At which biaxial strain in the (010) plane does the volume per atom of Mg3ZnS4 (C2/m) reach 17.2 Å³, within 0.1 Å³? Calculations with r2SCAN in VASP 6.6.1 answer this. The possible settings are -2.4, -1.2, 0, +1.2 and +2.4 %, and no others.

The run at −1.2 % comes first and gives 16.9 Å³. Because stretching a crystal usually gives it more volume, a result that is too low points to 0 %. That run gives 17.2 Å³. The result is within tolerance, which ends the search after two runs.